Finding the thickness of a film with (001) faces that gives TiCoSi (Pnma) a target surface energy

The goal is a surface energy of 2.682 J/m², within 0.008 J/m², for TiCoSi (Pnma), and the setting we vary is the thickness of a film with (001) faces. All runs use PBE in Quantum ESPRESSO. Only the settings 3.4, 6.9, 10.3 and 13.8 Å are available for runs, so the search is limited to these.

Starting from 3.4 Å, the result is 2.420 J/m². The first run used the setting at the very end of the range, and its result came out too low. That leaves only the settings on one side of it, so the next run used 10.3 Å, which gave 2.706 J/m². Because the runs at 3.4 Å and 10.3 Å lie on either side of the target, we run at 6.9 Å next and obtain 2.686 J/m². This lies within the tolerance of the target, so the search ends here, after three runs.